# Target minimum optical phonon frequency for TiO2 (Pbcn): a scan over strain along [001] under uniaxial stress

This search looks for the strain along [001] under uniaxial stress that brings the minimum optical phonon frequency of TiO2 (Pbcn) to 125.3 cm⁻¹. A deviation of up to 0.5 cm⁻¹ is accepted. All runs use PBE in VASP 6.6.1. Calculations could be carried out at -0.8, 0, +0.8 and +1.6 % and at no other settings.

Run one is at 0 %, with a result of 132.1 cm⁻¹. The value exceeds the target. A second run at +1.6 % is needed to find the direction. It yields 125.2 cm⁻¹. The tolerance is met, and the search stops after two runs.